For Ta2NbAsO10 (Pm), the band gap should reach 0.30 eV, give or take 0.02 eV. The setting varied is the pressure, and each run uses PBE in the unnamed code. Runs are available only at the following settings: 0, 5, 10, 15 and 20 GPa.

The search starts at 0 GPa, which gives 0.17 eV.

A first run at the edge of the range gave too low a value. There is nothing further out to try, so the search moves inward to 5 GPa, which yields 0.23 eV.

A linear estimate from the last two runs points to about 10.8 GPa. The run is made at 10 GPa, the nearest available setting, and yields 0.31 eV.

That is within the tolerance of the target, so the search ends after three runs in total.